### Search for a target transverse speed of sound among crystals of three elements

Using MACE-MPA-0 in MACE, the transverse speed of sound of 12 crystals of three elements is calculated one candidate at a time until one lies within 0.10 km/s of 2.79 km/s.

For each candidate, the volume per atom from earlier calculations is given in the table.

```
candidate            volume per atom (Å³)
TiAlCu (Imma)                        14.7
ScMnCo (Amm2)                        13.9
Al2In3As5 (Imm2)                     26.9
TiSiO4 (Cmmm)                         9.3
CaZnO2 (P3m1)                        15.2
Zr5Bi3Sb (P6_3/mcm)                  23.4
TiCo4W (R-3m)                        12.3
Sc4C3N (Pm-3m)                       12.6
Fe2CoNi9 (Cmmm)                      11.1
Co4WMo3 (P-6m2)                      13.2
SrCu7O12 (Im-3)                      10.1
TiAl3O6 (R3)                          9.2
```

Earlier results for crystals of three elements show that those with a larger volume per atom mostly have a lower transverse speed of sound. This trend guides the choice of candidates. The search begins with SrCu7O12. Its transverse speed of sound is 3.02 km/s. The result exceeds the target. The next candidate therefore has a larger volume per atom: Fe2CoNi9 (11.1 Å³), which gives 3.47 km/s. Contrary to the rule of thumb, Fe2CoNi9 lies further from the target. The volume per atom alone does not decide the result, and the search goes on. Being above the target, this calls for a larger volume per atom. ScMnCo, at 13.9 Å³, gives 2.86 km/s. This crystal satisfies the tolerance and is the one looked for, and the search concludes after three runs.